Which of these 13 films that contain cobalt has a density of states near the Fermi level of 1.19 states/eV per atom, within 0.03 states/eV per atom? The density of states near the Fermi level is calculated for one candidate at a time with PBEsol in the unnamed code. Earlier calculations give the mean nearest-neighbour distance for each candidate:

```
candidate          crystal structure                     film  mean nearest-neighbour distance (Å)
CoNi3Si4(001)                      –  11 Å, Co at the surface                                 2.24
CaCo2P2(100)                  I4/mmm                    3.8 Å                                 2.26
Co6Cu(11-20)                    R-3m                    3.7 Å                                 2.30
FeCo2Ni2(100)                   C2/m                   14.2 Å                                 2.41
MnFeCo2(001)                       –   8 Å, Mn at the surface                                 2.37
CoS2(001)                       Pa-3                    8.1 Å                                 2.18
CoAg(11-20)                  WC type                    9.3 Å                                 2.45
Mn2CoIrGe2(11-20)              P-6m2                    6.2 Å                                 2.46
Fe5CoNi4(110)                   P2/m                    4.3 Å                                 2.35
Fe3CoNiPd(010)                    Cm                    5.4 Å                                 2.41
CoSi2(111)                  fluorite                   15.3 Å                                 2.29
CoRuSi2(100)                    P2_1                    4.6 Å                                 2.31
Fe2Co3Ge(10-10)                P-3m1                   10.3 Å                                 2.36
```

The choice is guided by earlier results for films that contain cobalt. There, crystals with a larger mean nearest-neighbour distance mostly had a higher density of states near the Fermi level.

1. Candidate one is CoS2(001), which gives 0.48 states/eV per atom.
2. That is too low, so next is a crystal with a larger mean nearest-neighbour distance. This is MnFeCo2(001), at 2.37 Å, and it gives 0.91 states/eV per atom.
3. The result is too low. We move to CoAg(11-20), whose mean nearest-neighbour distance is larger at 2.45 Å, and get 1.18 states/eV per atom.

This is the one. No further candidates are needed.